### Which share of Ir replaced by Co gives Ir (fcc) the wanted density

The goal is the share of Ir replaced by Co that brings the density of Ir (fcc) to 21.728 g/cm³, with a tolerance of 0.600 g/cm³. The runs use PBE in VASP 6.6.1. Our setup supports runs at 0, 50, 75 and 100 % only.

A first run at 100 % returns 9.006 g/cm³.

The first run uses a setting at the end of the available range and gives a value that is too low. Only settings on one side remain, so the next run uses 75 %, which gives 12.868 g/cm³.

The last two runs, joined by a straight line, point to roughly 18 %. At 0 %, the nearest available setting, the result is 21.991 g/cm³.

This value falls within the tolerance, and the search concludes.

The table below gives each run in turn, in the order in which it was made.

| share replaced (%) | density (g/cm³) |
|---|---|
| 100 | 9.006 |
| 75 | 12.868 |
| 0 | 21.991 |